Task: find which of 15 crystals that contain zinc has a band gap of 2.26 eV, within 0.10 eV. Band gap is calculated one candidate at a time with PBEsol in Quantum ESPRESSO 7.5. Mean atomic mass is already known for each candidate:

```
candidate      structure  mean atomic mass (u)
MgZnAl3GaO8          R3m                    26
Zn2Hg4Te3Se2S         Pm                   125
ZnCd2Te2Se         I-4m2                   104
MgZn2S3              R3m                    42
ZnCN2               R-3m                    26
Na6ZnSe4          P6_3mc                    47
ScZnAlC2           P-4m2                    32
Zn4SeS3            P-43m                    55
ZnCd2Hg2Te5          R3m                   133
MgZn2Te3           I-4m2                    90
Mg3MnZnCdO6           Cm                    33
TiZn2Pd          Heusler                    71
ZnCdW2O8              P2                    56
ZnBeHgTe3             Cm                   110
ZnSnTeC              R3m                    81
```

Earlier results for crystals that contain zinc show that those with a higher mean atomic mass mostly have a smaller band gap. This guides the choice of the next candidate.

ZnCd2Hg2Te5 is calculated first and gives 0.00 eV.

The value is too low. TiZn2Pd, whose mean atomic mass is lower at 71 u, gives 0.00 eV.

To raise the value, MgZnAl3GaO8 (mean atomic mass 26 u, so lower) is tried: 3.91 eV.

A straight-line estimate gives a mean atomic mass of about 45 u. Of the remaining candidates, Na6ZnSe4 at 47 u is nearest. Result: 1.61 eV.

Estimating linearly, the target corresponds to a mean atomic mass of about 41 u. MgZn2S3, at 42 u, is run next and gives 2.30 eV.

That meets the target within the tolerance. This crystal is the one sought, and the search ends here.